Using PBE in CP2K 2026.2, we calculate the Debye temperature of 12 crystals of two elements one by one until a value of 154.42 K, within 10.00 K, is found. The table below lists the volume per atom of the candidates, as obtained in earlier calculations.

| candidate | structure | volume per atom (Å³) |
|---|---|---|
| HfAl2 | cubic Laves | 17.3 |
| MoPb2 | P6_222 | 22.8 |
| Ru3Sb | Cu3Au type | 15.6 |
| PtAs2 | Pnnm | 19.3 |
| Al2Fe | I4/mmm | 12.8 |
| ZnCl2 | I-42d | 28.6 |
| WC | rock salt | 10.4 |
| LuPd3 | Cu3Au type | 17.2 |
| Ge3C | P-4m2 | 17.8 |
| Co3Mo | Cu3Au type | 11.6 |
| TaW | CsCl type | 16.9 |
| Ti3Ag | Cu3Au type | 17.2 |

In crystals of two elements, as earlier results show, those with a larger volume per atom mostly have a lower Debye temperature. The search is directed accordingly.

1. For LuPd3, the first candidate, the Debye temperature comes out as 285.90 K.
2. This is too high, so a crystal with a larger volume per atom comes next: MoPb2, whose volume per atom is 22.8 Å³. It gives 201.40 K.
3. The result lies above the target. Moving to a larger volume per atom, we calculate ZnCl2 (volume per atom 28.6 Å³) and find 157.99 K.

This crystal is therefore the one that was sought, and the search ends after three runs.